The candidates are 9 crystals that contain nitrogen. The goal is a band gap of 1.46 eV, within 0.08 eV. Each candidate is calculated separately with PBE in VASP. Earlier calculations provide the starting data. The table lists the mean nearest-neighbour distance for each candidate.

| candidate | structure | mean nearest-neighbour distance (Å) |
|---|---|---|
| Zr3Hf2CN4 | I4mm | 2.28 |
| Al10GaBN12 | P1 | 1.83 |
| TiSiN2 | R-3m | 1.99 |
| GaInN2 | Ima2 | 2.02 |
| TiNbCN | P4/mmm | 2.19 |
| SiGeSnN4 | Cm | 1.95 |
| V5C2N3 | R-3m | 2.06 |
| LiScN2O7 | C2 | 1.48 |
| Y2ScAl3N6 | Pmmm | 2.23 |

Among crystals that contain nitrogen, a larger mean nearest-neighbour distance mostly goes with a smaller band gap. The search uses this to choose the next candidate. The search begins with GaInN2, which gives a band gap of 0.17 eV. The target is higher than this result. The next choice is Al10GaBN12, whose mean nearest-neighbour distance is smaller, at 1.83 Å. It gives 3.65 eV. The linear estimate through the last two points is a mean nearest-neighbour distance of about 1.95 Å. No remaining candidate matches it exactly. SiGeSnN4 is nearest, at 1.95 Å, and gives 1.13 eV. No crystal meeting the target of 1.46 eV was found. The search rule and the computed results narrow the mean nearest-neighbour distance to the range from 1.83 Å to 1.95 Å. None of the candidates not yet computed lies within that range. The closest computed value was 1.13 eV, for SiGeSnN4.